Calculations with WC, run in GPAW, are used to find the pressure that gives Ga2Au (antifluorite) a density of 10.01 g/cm³ within 0.05 g/cm³. The runs are restricted to the settings 0, 2.5, 5 and 10 GPa. Intermediate values cannot be computed.

A first run is made at 0 GPa. It gives 9.79 g/cm³. The value obtained is too low. Physically, pressure raises the density. The search accordingly proceeds to 5 GPa, with a result of 10.28 g/cm³.

Drawing a straight line through the last two results places the target at about 2.2 GPa. The run is made at 2.5 GPa, the nearest setting, and gives 10.04 g/cm³. This value meets the tolerance, and no further runs are needed.